Goal: a mean nearest-neighbour distance of 2.1317 Å for Ti4NbN5 (R-3m), within 0.0004 Å, by adjusting the strain along [0001] under uniaxial stress. Calculations: PET-OMat-S, UPET. The only settings available for runs are -1.6, -0.8, 0, +0.8 and +1.6 %.

At 0 % the result is 2.1336 Å. The result so far is too high. Since stretching a crystal usually moves its atoms apart, I moved to −1.6 %, which gives 2.1299 Å.

By a straight line through the two latest results the target lies at about −0.82 %. At −0.8 %, the closest available, I get 2.1317 Å. The target of 2.1317 Å is met within the tolerance, and the search stops.